The aim is to find the strain along [010] under uniaxial stress at which Ge2TeSe (Cm) has a volume per atom of 26.095 Å³ to within 0.008 Å³. Each run is an r2SCAN calculation in VASP 6.6.1. The accessible settings are limited to -0.75, 0, +0.75 and +1.5 %.

The first run, at 0 %, gives 26.039 Å³. The current value is too low. It is known that stretching a crystal usually gives it more volume. Accordingly, +1.5 % comes next and yields 26.112 Å³.

The target lies between the results at 0 % and +1.5 %, so the next run is at +0.75 %, between them. It gives 26.072 Å³. No setting meets the target. Adjacent settings +0.75 % and +1.5 % give results on either side of 26.095 Å³, neither within the tolerance. With 26.112 Å³, +1.5 % is the closer of the two. A linear estimate between them places the target at about +1.18 %.